## Finding the crystal among films that contain rubidium with the wanted ionisation energy

This search goes through 9 films that contain rubidium looking for an ionisation energy of 6.121 eV, within 0.200 eV. We run LDA in Quantum ESPRESSO on one candidate at a time.

The table below collects the band gap of each candidate, taken from earlier calculations.

| candidate | crystal structure | film | band gap (eV) |
|---|---|---|---|
| RbF(001) | rock salt | 5.5 Å | 4.99 |
| RbGaBrF3(100) | – | 7 Å, Br at the surface | 4.04 |
| RbFeMo2O8(10-10) | P-3m1 | 9.7 Å | 0.51 |
| RbKF2(001) | – | 11 Å, K at the surface | 5.39 |
| RbAgF2(001) | – | 11 Å, Ag at the surface | 1.65 |
| RbKNa2H4(110) | – | 10 Å, Rb at the surface | 2.31 |
| RbLiO(11-20) | P6_3/mmc | 5.1 Å | 1.19 |
| RbLaF4(11-20) | R-3m | 4.2 Å | 6.06 |
| RbScO2(11-20) | R-3m | 4.8 Å | 2.09 |

For films that contain rubidium, past results suggest that a higher ionisation energy usually comes with a larger band gap. We pick candidates with that in mind. First up is RbKF2(001), with an ionisation energy of 6.484 eV. Too high. Going to a smaller band gap, we tried RbF(001) (4.99 eV) and got 5.996 eV. So this is the crystal we were looking for, and the search ends after two runs.